**Pressure as a route to a target density in InCuAg2Au (R3m)**

At what pressure does the density of InCuAg2Au (R3m) reach 11.801 g/cm³ within 0.030 g/cm³? Runs with PBEsol in VASP 6.6.1 settle this. Calculations are available only at 0, 2, 4 and 6 GPa, so the answer must be chosen from these settings.

The first run, at 0 GPa, gives 11.609 g/cm³. Because pressure raises the density, a value that is too low calls for a move to 4 GPa. That setting gives 11.996 g/cm³. A straight line through the last two runs reaches the target near 2.0 GPa. The nearest available setting, 2 GPa, gives 11.811 g/cm³. The result is within the tolerance, which ends the search after three runs.